Finding the strain along [001] under uniaxial stress that gives Al4Ga3InN8 (Cm) a chosen minimum direct gap

For Al4Ga3InN8 (Cm), the minimum direct gap should reach 2.515 eV, within 0.004 eV. The task is to find the strain along [001] under uniaxial stress at which this happens. Each run is an r2SCAN+D4 calculation in VASP 6.6.1. The atomic positions and cells were relaxed with r2SCAN beforehand. Runs are possible only at the following settings: 0, +0.5, +1 and +1.5 %.

At 0 %, the first run gives 2.571 eV.

A value above the target at the end of the range leaves only one direction open. The run with +0.5 % comes next and gives 2.544 eV.

I drew a straight line through the last two results. It meets the target at about +1.04 %. The nearest setting is +1 %, which gives 2.517 eV.

The result matches 2.515 eV within the tolerance. So the search stops after three runs.